Among 11 crystals of three elements, you look for an effective electron mass of 0.27 mₑ, with a tolerance of 0.03 mₑ. The calculations run one by one in Elk with revPBE. All calculations use geometries relaxed beforehand with PBEsol.

Previous calculations supply the band gap of all candidates, listed below.

\begin{tabular}{lr}
\hline
candidate & band gap (eV) \\
\hline
SrMgS2 (R-3m) & 2.653 \\
ScInN2 (P4/mmm) & 0.653 \\
KBiS2 (R-3m) & 1.567 \\
TiSiO4 (Cmmm) & 1.148 \\
LaIO (P4/nmm) & 3.294 \\
TlBiS2 (R-3m) & 0.313 \\
InCuO2 (R-3m) & 0.429 \\
BaMgS2 (R-3m) & 2.052 \\
AlCuO2 (R-3m) & 1.968 \\
RbBiS2 (R-3m) & 1.478 \\
Al2SbAs (P-4m2) & 0.796 \\
\hline
\end{tabular}

We pick candidates with a simple rule that holds for crystals of three elements: a larger band gap usually comes with a larger effective electron mass. The search begins with BaMgS2. The calculation yields an effective electron mass of 0.46 mₑ. The result lies above the target. You move to a smaller band gap and pick RbBiS2 (1.478 eV), which yields 0.25 mₑ. That matches the target of 0.27 mₑ, and the search ends after two runs.